The target is a lattice parameter c of 7.6818 Å for SiHCl2 (P2_1/c), with a tolerance of 0.0400 Å. The setting varied is pressure, and each point is calculated with r2SCAN+rVV10 in the unnamed plane-wave code. No settings other than 0, 2, 4 and 6 GPa can be run.

At 0 GPa, the first calculation yields 8.3046 Å. The value so far is too high. Since pressure usually shortens the lattice parameters, the next run uses 2 GPa, which gives 7.8792 Å. The last step went the right way but not far enough. Going further, to 6 GPa, gives 7.4983 Å. A linear estimate from the last two points gives about 4.1 GPa. The closest setting available, 4 GPa, gives 7.6571 Å. This is within the tolerance, so the search ends after four runs.